Among 14 crystals that contain tin, we look for one whose band gap comes to 3.59 eV, allowing 0.10 eV. The band gap is obtained with WC in GPAW, candidate by candidate. Before these calculations, all structures were relaxed with PBEsol.

As a guide, the known mean atomic mass of each candidate is collected in the table that follows.

\begin{tabular}{lr}
\hline
candidate & mean atomic mass (u) \\
\hline
Sn3N4 (P31c) & 59 \\
GeSnO4 (Pmn2\_1) & 43 \\
SrSn2P2 (P-3m1) & 77 \\
SiGeSnN4 (Cm) & 39 \\
Li2AgSn2 (I4\_1/amd) & 72 \\
TiSnPb2O6 (Pmm2) & 68 \\
Co3Mo3Si2GeSn (Pm) & 71 \\
Si2Sn (I-4m2) & 58 \\
CdSnPbS3 (P3m1) & 89 \\
ZrGe2SnO8 (C222) & 40 \\
Ti2Si3SnO12 (P1) & 27 \\
BaSrHfSnO6 (F-43m) & 62 \\
TiGeSn2O8 (R3m) & 40 \\
SnPb2SeS2 (I4mm) & 113 \\
\hline
\end{tabular}

For crystals that contain tin, earlier results link a higher mean atomic mass to a smaller band gap in most cases. The choice of the next candidate follows this rule. Calculated first, SnPb2SeS2 has a band gap of 0.00 eV. This is too low, so a crystal with a lower mean atomic mass comes next: Sn3N4, with 59 u. It gives 0.27 eV. With the last value too low, Ti2Si3SnO12 is taken next, as its mean atomic mass (27 u) is lower. The calculation yields 3.60 eV. Here the target of 3.59 eV is met, and the crystal in question has been found after three runs.